The aim was to find the thickness of a film with (001) faces at which the surface energy of TiSi2 (Cmcm) reached 1.339 J/m², within 0.020 J/m². This was determined by calculations with SevenNet-0 in SevenNet 0.13.0. No settings other than 3.6, 5.4, 7.2 and 8.9 Å could be used for the runs.

A first calculation was carried out at 3.6 Å and gave 1.655 J/m². Because the opening run sat at an extreme of the range and its result exceeded the target, the search continued from the one side left open. Setting 5.4 Å was tried next and yielded 1.519 J/m². The last step had gone in the right direction but not far enough, so the next run was made further on, at 8.9 Å. It gave 1.348 J/m². The value was within the tolerance, so the search concluded after three runs.

The following table records every run in the sequence in which it was carried out.

| thickness (Å) | surface energy (J/m²) |
|---|---|
| 3.6 | 1.655 |
| 5.4 | 1.519 |
| 8.9 | 1.348 |